The question is at which biaxial strain in the (0001) plane the band gap of SiO2 (P3_221) reaches 10.285 eV, within 0.006 eV. I answered it with DD-PBE0 calculations in the unnamed plane-wave code. Before these calculations, the structures had been relaxed with a different method, r2SCAN. Only the following settings are available for the runs: -2, -1, 0, +1 and +2 %.

A first calculation at +1 % comes out at 10.326 eV. Too high, but a single run doesn't show the trend. A second run at +2 % gives 10.288 eV. That meets the target within the tolerance, and the search ends here.